**The band gap of Zn3SeS2 (P6_3mc) as a function of pressure**

At which pressure does the band gap of Zn3SeS2 (P6_3mc) come to 3.438 eV, within 0.020 eV? I answered this with evGW0@r2SCAN calculations in VASP 6.6.1. All structures come from an earlier relaxation with PBEsol, and I used them as they were. The available settings are 0, 2, 4, 6 and 8 GPa. No runs are possible between or beyond these values.

My first run was at 2 GPa. It gave 3.333 eV.

The value is too low, and one run alone does not show the direction. A second run at 4 GPa gave 3.430 eV.

Since this lies within the tolerance, no further runs were needed. The search took two runs in total.